Using VASP with PBE, we determine the biaxial strain in its plane at which the film height of MnBi2Te4 (single layer) comes to 10.78 Å, allowing a tolerance of 0.02 Å. Runs are limited to 0, +1, +2 and +3 %, and no intermediate settings are available.

The initial calculation at 0 % yields 10.89 Å. A value that is too high at the outermost setting leaves only one direction for the search. The next run therefore used +1 %, and the value obtained was 10.78 Å. The result is within the tolerance of the target value, so no further runs are needed.